NaIO4 (I4_1/a): the biaxial strain in the (001) plane that gives a chosen minimum optical phonon frequency

The question here is the biaxial strain in the (001) plane at which the minimum optical phonon frequency of NaIO4 (I4_1/a) comes to 80.64 cm⁻¹, within 0.90 cm⁻¹. It is answered by calculations with PBE in VASP. Calculations can be done at -3, -1.5, 0, +1.5 and +3 % and at no other setting.

Starting at 0 %, the result is 83.43 cm⁻¹. This is too high, and one run does not show which way to go, so a second run is made at +3 %. It gives 89.06 cm⁻¹.

By a linear estimate from the last two runs, the target lies at about −1.5 %. The next run is at −1.5 %, the nearest available setting, and gives 78.84 cm⁻¹. Since −1.5 % and 0 % are neighbours and their results bracket 80.64 cm⁻¹ without either falling within the tolerance, the search stops here. Of the two, −1.5 % is closer, at 78.84 cm⁻¹, and a straight line between them meets the target at about −0.9 %.